**Search over biaxial strain in the (010) plane for a prescribed volume per atom of TiSi2 (Fddd)**

At which biaxial strain in the (010) plane does the volume per atom of TiSi2 (Fddd) come to 14.01 Å³ within 0.03 Å³? This was determined from a series of PBE calculations performed with GPAW 26.7.0. Runs are available at -2.4, -1.6, -0.8 and 0 % and at no other settings.

The first run, at 0 %, gives 14.22 Å³. Given that stretching a crystal usually gives it more volume, and that the value found so far is too high, the search continues at -0.8 %. The result there is 14.01 Å³. With the target of 14.01 Å³ now matched within the tolerance, the search ends after two runs.